Problem: at which biaxial strain in the (001) plane does the density of NiGe2 (Cmce) reach 7.711 g/cm³, to within 0.020 g/cm³? We answer this with r2SCAN calculations in VASP. Keep in mind that calculations are available only at -2, -1, 0, +1 and +2 %, so the answer has to be one of these settings.

The first run, at 0 %, gives 7.617 g/cm³. So far the result is too low. Recall that stretching a crystal usually lowers its density. Following that, we try -1 % next and obtain 7.718 g/cm³. The run at -1 % gives 7.718 g/cm³ and meets the target of 7.711 g/cm³, after two runs. For the record, interpolation between the runs places exactly 7.711 g/cm³ near -0.93 %.